At which pressure does the lattice parameter c of SiGe2C (P3m1) reach 11.6932 Å, give or take 0.0100 Å? Calculations with LDA in GPAW 26.7.0 can answer that. Runs are possible at 0, 4, 8, 12 and 16 GPa, and at no other settings.

We start at 0 GPa and get 11.9368 Å.

Physics gives a clear hint here, since pressure usually shortens the lattice parameters. As the value so far is too high, the next step is 8 GPa, which yields 11.7853 Å.

On a straight line through the last two points, the target sits at about 12.9 GPa. The closest setting available is 12 GPa, with a result of 11.7330 Å.

A straight line through the last two runs reaches the target at about 15.0 GPa. The nearest available setting is 16 GPa, which gives 11.6923 Å.

That is within the tolerance, so the search ends here after four runs.

Here is the full list of runs, set out in the order in which they were made.

| pressure (GPa) | c (Å) |
|---|---|
| 0 | 11.9368 |
| 8 | 11.7853 |
| 12 | 11.7330 |
| 16 | 11.6923 |